# Searching crystals that contain antimony for a target mean nearest-neighbour distance

The task is to find which of 14 crystals that contain antimony has a mean nearest-neighbour distance of 2.26 Å, to within 0.03 Å. We work through the candidates one by one. The calculations use PBE in VASP 6.6.1. The table below gives the known mean atomic mass of every candidate.

```
candidate             mean atomic mass (u)
Ga4In4Sb5AsP2 (Fmm2)                  92.7
Cd2SbI (P4/mmm)                      118.4
Ga2SbAs3 (Imm2)                       81.0
InTl2SbS4 (P-42m)                     96.7
LiAu2Sb2 (I4/mmm)                    128.9
AlCoAgSb (Pmn2_1)                     78.9
BiSb3PClO4 (Cm)                       70.5
TaSbS8 (P422)                         55.9
Al3SbPN (P3m1)                        41.3
Ge2Sb2Te4Se (Cm)                     108.7
BSbO4 (P6_422)                        32.8
Mg6Sb3As (Cm)                         58.6
Sb2AsP (R3m)                          87.4
Ca2Mg4Bi3Sb (Cm)                      92.6
```

For crystals that contain antimony, earlier results show that the mean atomic mass and the mean nearest-neighbour distance mostly rise together. So a higher mean atomic mass points to a larger mean nearest-neighbour distance. I chose candidates with this in mind. We start with Mg6Sb3As. The result is 2.80 Å. The value is too high, so the next crystal needs a lower mean atomic mass. We try Al3SbPN (41.3 u) and get 2.19 Å. This is too low. So we pick a crystal with a higher mean atomic mass: TaSbS8, with 55.9 u. It gives 2.25 Å. That matches the target of 2.26 Å within the tolerance. The search ends with this crystal.